Which of 10 crystals of space group Aem2 has a volume per atom of 20.667 Å³, within 0.100 Å³? We calculate the volume per atom for one candidate at a time, with PBEsol in GPAW.

Here are the candidates with their known mean atomic mass:

| candidate | mean atomic mass (u) |
|---|---|
| GaAgTeS | 84.31 |
| SiGe5Sn2 | 78.58 |
| ZnGa2S4 | 47.58 |
| ZnCu2SiTe4 | 91.37 |
| GaAuTeS | 106.59 |
| ZnCu2PbTe4 | 113.76 |
| GaCuTeS | 73.23 |
| Ag2GePbS4 | 77.98 |
| CdGeAs2 | 83.72 |
| In2CdS4 | 67.18 |

In earlier results for crystals of space group Aem2, the volume per atom mostly rises with the mean atomic mass, so a higher mean atomic mass points to a larger volume per atom. This guides our choice.

Candidate one is ZnCu2PbTe4, and its volume per atom is 28.677 Å³. Since the value is too high, the next candidate has a lower mean atomic mass: ZnGa2S4 with 47.58 u, giving 20.635 Å³. This is the crystal we were looking for.